**Tuning the in-plane stress of AlGaIn6S8 (Amm2) by biaxial strain in the (010) plane**

Target: an in-plane stress of 0.98 GPa for AlGaIn6S8 (Amm2), within 0.10 GPa. Setting varied: biaxial strain in the (010) plane. Method: MACE-MPA-0 in MACE. For this question, the choice is limited to -2.4, -1.2, +1.2 and +2.4 %, since those are the only settings at which runs are possible.

The first run, at −1.2 %, gives −0.63 GPa. At this point the result is too low. It is known that more stretching needs more tensile stress. Following that, the next run uses +1.2 %, and the value there is 0.63 GPa. From a linear estimate through the last two points, the target should be reached at roughly +1.9 %. Running at the nearest setting, +2.4 %, gives 1.22 GPa. The target of 0.98 GPa is bracketed by +1.2 % and +2.4 %, two neighbouring settings, and no available setting hits it within the tolerance. We report +2.4 % as the closest, at 1.22 GPa. Drawing a straight line between the two results gives a crossing at about +1.9 %.